In this example we had 15 films with (11-20) faces that contain antimony and wanted to find one with an ionisation energy of 3.6 eV, within 0.1 eV. We calculated the ionisation energy with PBEsol in VASP 6.6.1, one candidate at a time.

The following table shows the mean nearest-neighbour distance for each candidate, taken from earlier calculations.

```
candidate            crystal structure                    film  mean nearest-neighbour distance (Å)
ZnSiSbAs(11-20)                    R3m                   4.1 Å                                2.368
B3SbAs2(11-20)                    P3m1                   7.0 Å                                2.064
PbSbAsO6(11-20)                   P312                  10.3 Å                                1.912
In5Sb3As2(11-20)                   R3m                   6.7 Å                                2.727
Al3Ga2Sb4As(11-20)                 R3m                   4.3 Å                                2.555
Al3GaSb4(11-20)                    R3m                   8.7 Å                                2.654
CaAlCuSb2(11-20)                  P3m1                   4.4 Å                                2.660
Ga2SbP(11-20)                     P3m1                   4.1 Å                                2.369
Al4GaSb3P2(11-20)                  R3m                   8.3 Å                                2.495
Al2Ga4Sb3As3(11-20)                  –  8 Å, Sb at the surface                                2.472
Al4Ga2Bi3Sb3(11-20)                  –  9 Å, Bi at the surface                                2.670
KHgSb(11-20)                  P6_3/mmc                   4.8 Å                                2.901
AlIn4Sb5(11-20)                    R3m                   6.8 Å                                2.777
Al2SbP(11-20)                      R3m                   4.1 Å                                2.386
LiSbTe2(11-20)                   P-3m1                   8.5 Å                                2.795
```

We used a trend seen in earlier results for films with (11-20) faces that contain antimony: those with a larger mean nearest-neighbour distance mostly had a lower ionisation energy. This guided which candidate we picked.

1. As the first candidate we took In5Sb3As2(11-20). The result was 4.7 eV.
2. The result was above the target. We therefore picked KHgSb(11-20), with a larger mean nearest-neighbour distance of 2.901 Å, and got 3.6 eV.

This was the crystal we had been looking for, so the search stopped here.